Task: find the biaxial strain in the (001) plane at which the density of CdHg4Te5 (I-4m2) reached 7.416 g/cm³, within 0.010 g/cm³. Calculations were run with r2SCAN in VASP. The runs were limited to -3.6, -2.4, -1.2 and 0 %. No other settings were possible.

The series began at 0 %, with a result of 7.255 g/cm³. So far the result was too low. It is known that stretching a crystal usually lowers its density. On that basis -1.2 % was chosen next. It gave 7.309 g/cm³.

A straight line through the last two runs reached the target at about -3.6 %. The nearest available setting was -3.6 %, which gave 7.442 g/cm³. Since the target fell between the runs at -3.6 % and -1.2 %, a run at -2.4 % was made next. Result: 7.372 g/cm³. No setting met the target of 7.416 g/cm³. The neighbouring settings -3.6 % and -2.4 % bracketed it, but neither result was within the tolerance. The closest was -3.6 %, with 7.442 g/cm³. A straight line between the two results reached the target at about -3.2 %.